Calculations with r2SCAN+rVV10 in VASP 6.6.1 are used to find, among 8 crystals of space group Amm2 that contain oxygen, one whose effective electron mass equals 0.91 mₑ within 0.02 mₑ. One candidate is calculated at a time.

Each candidate's band gap has already been calculated. The values are given in the table below.

```
candidate  band gap (eV)
CsNaTa2O6            2.8
KNaTa2O6             2.7
RbNaTa2O6            2.6
CrWO6                1.2
Y3BiSe2O4            2.2
NaTa2AgO6            2.6
NaLiTa2O6            3.0
CrMoO6               1.6
```

Among crystals of space group Amm2 that contain oxygen, a larger band gap has mostly gone with a smaller effective electron mass in earlier results, and the search uses this as a guide.

The search starts with CsNaTa2O6, which gives 0.51 mₑ. Since the result is below target, CrMoO6 is chosen for its smaller band gap of 1.6 eV. It gives 0.90 mₑ. The result is close enough to 0.91 mₑ, so this is the crystal that was looked for. The search took two runs.